Calculations (PBEsol, Quantum ESPRESSO) are used to find at which biaxial strain in the (0001) plane the phonon-limited electron mobility at 300 K in the strained plane of AlGaInN3 (P3m1) equals 903.40 cm²/(V s), to within 20.00 cm²/(V s). For the mobility, the bands were fitted to HSE06 in VASP, and the electron–phonon couplings come from a GGA in Quantum ESPRESSO. Runs are possible only at the following settings: -2.4, -1.6, -0.8 and 0 %.

Starting at 0 %, a value of 1109.72 cm²/(V s) is found. The first run was made at an end of the available range and gave a value that was too high, so only settings on one side remain. -1.6 % was run next and gave 892.79 cm²/(V s). This falls within the tolerance, so no further settings were tried.